For Ti2Ni3PtSi2 (Pm), the question is which strain along [001] under uniaxial stress brings the volume per atom to 12.81 Å³, within 0.01 Å³. Runs with PBEsol in VASP settle it. Only a discrete set of settings can be examined here, namely -1.2, 0, +1.2 and +2.4 %.

The search starts at 0 %, where the calculation gives 12.74 Å³. It helps here to recall that stretching a crystal usually gives it more volume. The value obtained so far is too low, so the next run uses +2.4 %, on the side this indicates, and yields 12.81 Å³. The target of 12.81 Å³ is thus met within the tolerance, and the search ends.